The thickness of a film with (100) faces is varied for Al2PN (P-4m2). The aim is a band gap of 0.52 eV, with a tolerance of 0.02 eV. VASP computes each run with r2SCAN. The available settings are 5.3, 8.9, 12.4 and 16 Å. No others can be used.

A run at 16 Å comes first. It returns 1.02 eV. An extreme setting was tried first. The value there is too high. Only one direction is left open. Setting 12.4 Å is run next. It yields 0.97 eV. Right direction, too small a step. The next run goes further, to 5.3 Å. It returns 0.53 eV. This matches the target of 0.52 eV within the tolerance. The search ends after three runs.

All runs from the steps above are collected below in the order in which they were made.

```
thickness (Å)  band gap (eV)
16                      1.02
12.4                    0.97
5.3                     0.53
```